Among 11 crystals of three elements, a crystal with a band gap of 6.012 eV, to within 0.200 eV, was sought. Candidates were calculated one after another with HSE03, using VASP. The calculations used structures that had previously been relaxed with PBE.

The candidates are listed below together with their mean atomic mass, which was known in advance.

```
candidate,structure,mean atomic mass (u)
CsInCl3,P6_3/mmc,71
HfGeO3,Amm2,60
In2AsP,R3m,84
KNbO3,R3m,36
Li4TiO4,Cmcm,16
HfTiO4,Pc,48
Zn2TeSe,P3m1,84
In5As2N3,I-4m2,77
Rb6BiAs,P4/mmm,100
SiGeO4,C2,27
Ga3As2N,I-4m2,62
```

Earlier work on crystals of three elements had shown a general tendency for a higher mean atomic mass to accompany a smaller band gap, and the search followed this tendency.

Starting with HfTiO4, the calculation gave 4.232 eV. The value lay below the target, so the search moved to a lower mean atomic mass. For SiGeO4, with 27 u, the calculation gave 5.907 eV. The value agreed with the target of 6.012 eV, so this crystal was taken as the one sought.